**Searching crystals of the CsCl type for a given shear modulus**

Target: a shear modulus of 29.08 GPa, within 2.00 GPa. Candidates: 13 crystals of the CsCl type. Method: PET-OMat-S in UPET, one calculation at a time. From earlier calculations, the mean nearest-neighbour distance is known for every candidate. It is listed below.

| candidate | mean nearest-neighbour distance (Å) |
|---|---|
| YZn | 3.100 |
| ZnRh | 2.618 |
| ErZn | 3.062 |
| AlIr | 2.610 |
| ZnCo | 2.494 |
| YCu | 3.006 |
| CuPd | 2.606 |
| InRu | 2.802 |
| HfCo | 2.735 |
| ZnIr | 2.628 |
| YAg | 3.156 |
| TaW | 2.810 |
| CaTl | 3.382 |

Among crystals of the CsCl type, earlier results link the two properties. When the mean nearest-neighbour distance is larger, the shear modulus is mostly lower. The choice follows this. The first candidate is YCu. Its shear modulus comes out at 33.60 GPa. Too high. Next comes a crystal with a larger mean nearest-neighbour distance, ErZn (3.062 Å). Result: 32.77 GPa. By a linear estimate the target lies at a mean nearest-neighbour distance near 3.311 Å. Among those left, CaTl is closest (3.382 Å). Its result: 10.34 GPa. The last two results define a straight line. It meets the target near a mean nearest-neighbour distance of 3.115 Å. Closest left: YZn, at 3.100 Å, giving 32.73 GPa. From the last two results, a straight line gives a mean nearest-neighbour distance of about 3.146 Å. The candidate YAg, at 3.156 Å, is nearest. It gives 27.96 GPa. The result is within the tolerance. The search ends with this crystal.